The task is to find the strain along [11-20] under uniaxial stress at which Zr5AgSb3 (P6_3/mcm) has a density of 7.878 g/cm³, to within 0.006 g/cm³. Calculations with PET-OMat-S, run in UPET, are used for this. For this question, the available settings are -1.6, -0.8, 0, +0.8 and +1.6 % only.

We begin at 0 %, which yields 7.943 g/cm³.

So far the value is too high. It is known that stretching a crystal usually lowers its density. The search therefore moves to +0.8 %, with the result 7.913 g/cm³.

The last two results, joined by a straight line, meet the target at about +1.73 %. At +1.6 %, the available setting closest to this, the result is 7.881 g/cm³.

This meets the target of 7.878 g/cm³ within the tolerance. The search is complete.